How the pressure must be set to reach the wanted lattice parameter c in ZrNbV2Si4 (Pmm2)

We seek the pressure at which ZrNbV2Si4 (Pmm2) has a lattice parameter c of 4.630 Å (tolerance 0.008 Å). The lattice parameter c is calculated with r2SCAN, using GPAW 26.7.0. We may carry out runs at 0, 4, 8 and 12 GPa and at no intermediate or additional settings.

We start at 0 GPa and obtain 4.744 Å.

So far the result is too high, and pressure usually shortens the lattice parameters. This points to 4 GPa, where we obtain 4.686 Å.

Linearly, the target would lie at about 7.9 GPa. The closest setting available is 8 GPa. It gives 4.633 Å.

This is within the tolerance of the target, so the search ends here.